## Finding the biaxial strain in the (0001) plane at which Al2PN (R3m) reaches a target volume per atom

At which biaxial strain in the (0001) plane the volume per atom of Al2PN (R3m) comes to 14.688 Å³, within 0.030 Å³, is settled here by calculations with PBE+D3(BJ) in VASP 6.6.1. Only the settings -2.4, -1.6, -0.8 and 0 % were available for the runs.

Starting at 0 %, the calculation gives 14.846 Å³. It is known that stretching a crystal usually gives it more volume. With the present value too high, the next run therefore uses −1.6 %, which yields 14.500 Å³. Linear estimation from the last two runs gives about −0.73 %. Of the available settings, −0.8 % lies nearest, and it yields 14.668 Å³. Since this result is close enough to the target of 14.688 Å³, the search ends.